For Al8Si3C3 (Cm), the biaxial strain in the (001) plane is sought at which the in-plane stress equals 1.8 GPa within a tolerance of 0.4 GPa. The in-plane stress is calculated with PBE using VASP. Calculations are available only at -2, -1, +1 and +2 %.

The search begins at −2 %, where the result is −4.0 GPa.

The value obtained so far is too low. Since more stretching needs more tensile stress, the next setting is −1 %, which gives −1.9 GPa.

On a linear estimate from the last two points, the target would be met at about +0.8 %. A run at +1 %, the nearest setting available, gives 1.9 GPa.

With this result inside the tolerance, the search is complete after three runs.